### Ba2SrZr2SnO9 (P3m1): adjusting pressure to reach a set change in volume per atom

The change in volume per atom of Ba2SrZr2SnO9 (P3m1) should come to −6.926 %, within 0.300 %. The pressure that achieves this is sought with PBE in VASP. Runs are possible only at 4, 8, 12 and 16 GPa.

Starting at 8 GPa yields −4.770 %. That is too high. One run cannot show which way to go, so a second one follows at 16 GPa. It gives −8.529 %. From the last two runs, a linear estimate gives roughly 12.6 GPa. 12 GPa is the nearest setting on offer, and it yields −6.744 %. Here the search ends, since the result is within the tolerance.